This section determines the biaxial strain in the (0001) plane at which TaN (WC type) has a density of 15.669 g/cm³, within 0.060 g/cm³, using PBEsol in VASP 6.6.1. Runs are restricted to -2.4, -1.2, 0, +1.2 and +2.4 %, and no intermediate settings can be computed.

The first run, at 0 %, gives 15.194 g/cm³.

It is known that stretching a crystal usually lowers its density. As the current value is too low, the next setting is -1.2 %, and it gives 15.493 g/cm³.

A straight line through the last two runs reaches the target at about -1.9 %. The nearest available setting is -2.4 %, which gives 15.796 g/cm³.

Although 15.669 g/cm³ lies between the results for -2.4 % and -1.2 %, two neighbouring settings, neither is within the tolerance, and the search stops without a match. The nearer is -2.4 %, giving 15.796 g/cm³. Linear interpolation between them reaches the target at about -1.9 %.